# Search over share of Ni replaced by Co for the formation energy of Al7Ni5Pt2 (P2/m)

The share of Ni replaced by Co giving Al7Ni5Pt2 (P2/m) a formation energy of -0.742 eV/atom (within 0.002 eV/atom) is sought. Each run uses PBEsol in VASP. Runs are available only at 0, 20, 60, 80 and 100 %.

At 80 %: -0.712 eV/atom. Too high. One run does not show the direction, so a second run at 60 %: -0.715 eV/atom. Continue further, to 0 %: -0.756 eV/atom. From a linear fit to the last two runs, target near 20 %. Closest setting 20 % gives -0.742 eV/atom. This is within the tolerance around the target of -0.742 eV/atom, so the search ends here after four runs.

Run list, in order of execution:

```
share replaced (%)  formation energy (eV/atom)
80                                      -0.712
60                                      -0.715
0                                       -0.756
20                                      -0.742
```